We search 8 crystals that contain magnesium for one with a bulk modulus of 53.4 GPa, within 3.0 GPa, and calculate the bulk modulus with AFQMC in the unnamed code for one candidate at a time.

The table shows the volume per atom of every candidate, taken from earlier calculations.

| candidate | structure | volume per atom (Å³) |
|---|---|---|
| MgO | zinc blende | 12.0 |
| MgTe | rock salt | 26.0 |
| Mg2C | antifluorite | 13.4 |
| MgO | rock salt | 9.3 |
| MgS | rock salt | 17.4 |
| MgSe | zinc blende | 26.0 |
| MgTe | zinc blende | 33.4 |
| MgS | zinc blende | 22.5 |

Among crystals that contain magnesium, a larger volume per atom mostly goes with a lower bulk modulus, according to earlier results. The search uses this to pick candidates. The first candidate is MgO (rock salt), and its bulk modulus comes out at 159.7 GPa. Too high. We therefore turn to MgTe (zinc blende), whose volume per atom is larger at 33.4 Å³, and obtain 39.5 GPa. The last value lies below the target, so the next candidate needs a smaller volume per atom. We choose MgSe (26.0 Å³), which gives 52.6 GPa. The result identifies this crystal as the one sought, which completes the search.